Which of the films with (110) faces has the wanted electron affinity

An electron affinity of 3.52 eV, within 0.08 eV, is wanted from one of 12 films with (110) faces. Calculations with LDA in SIESTA 5.4.2 test the candidates one after another.

The band gap of every candidate is known from earlier calculations. The table lists them.

| candidate | crystal structure | film | band gap (eV) |
|---|---|---|---|
| AgBr(110) | – | 14 Å, Ag at the surface | 0.578 |
| SnC(110) | zinc blende | 3.6 Å, H-capped | 3.120 |
| HgTe(110) | – | 7 Å, Te at the surface | 1.124 |
| GeSnSe2(110) | Cmc2_1 | 4.2 Å | 1.510 |
| MgO(110) | rock salt | 13.4 Å | 2.211 |
| In2SbAs(110) | – | 9 Å, As at the surface | 0.655 |
| Pb2SeS(110) | P4/mmm | 8.9 Å | 0.609 |
| GaSb(110) | zinc blende | 4.3 Å | 0.974 |
| Si(110) | diamond | 5.8 Å, H-capped | 1.405 |
| Zr2Sn3O10(110) | – | 7 Å, Zr at the surface | 1.812 |
| CdS(110) | zinc blende | 6.2 Å | 1.890 |
| ScAlN2(110) | P4/mmm | 10.7 Å | 1.106 |

Among films with (110) faces, those with a larger band gap mostly have a smaller electron affinity, according to earlier results. The search follows this.

The first calculation, for GaSb(110), gives an electron affinity of 3.90 eV. The result exceeds the target, so a larger band gap is needed. Si(110) has 1.405 eV and gives 3.57 eV. Si(110) meets the target with 3.57 eV, after two runs.